**Control of the strain along [001] under uniaxial stress to set the density of NbCrN2 (Pmm2)**

Objective: the strain along [001] under uniaxial stress at which NbCrN2 (Pmm2) has a density of 7.248 g/cm³, to within 0.005 g/cm³. Method: CHGNet 0.3.0 as implemented in the chgnet package. Calculations are available only at the following settings: -1.2, 0, +1.2 and +2.4 %.

At 0 %, the initial calculation yields 7.309 g/cm³. It is known that stretching a crystal usually lowers its density. As the value so far is too high, the search moves to +2.4 %, which gives 7.245 g/cm³. This meets the target of 7.248 g/cm³ within tolerance, and the search stops.